This search aimed to find the biaxial strain in the (001) plane that brings the density of Nb3WO8 (C2/m) to 7.21 g/cm³, within 0.01 g/cm³. All runs used r2SCAN in the unnamed plane-wave code. Calculations could be set up at -2.25, -1.5, -0.75 and 0 % and at no other settings.

The first run, at 0 %, gave 7.06 g/cm³. Because stretching a crystal usually lowers its density and the last result was too low, the next setting followed directly: -1.5 %. Its run gave 7.15 g/cm³. A straight line through the last two runs reached the target at about -2.50 %. The nearest available setting was -2.25 %, which gave 7.20 g/cm³. This was close enough to 7.21 g/cm³, which ended the search after three runs.